## Tuning the minimum direct gap of MgGeN2 (P3m1) by varying the pressure

We sought the pressure at which the minimum direct gap of MgGeN2 (P3m1) reaches 0.255 eV, within 0.010 eV. The minimum direct gap was calculated with PBEsol in VASP 6.6.1. Only 0, 2, 4, 6 and 8 GPa are available as settings for the runs.

At 0 GPa, the result is 0.191 eV. An extreme setting was tried first. It gave a value that was too low, which left settings on one side only. The second run, with 4 GPa, gave 0.323 eV. A straight line through the last two runs points to about 1.9 GPa. The run at 2 GPa, the nearest setting, gives 0.258 eV. With 0.258 eV at 2 GPa, the target is met after three runs.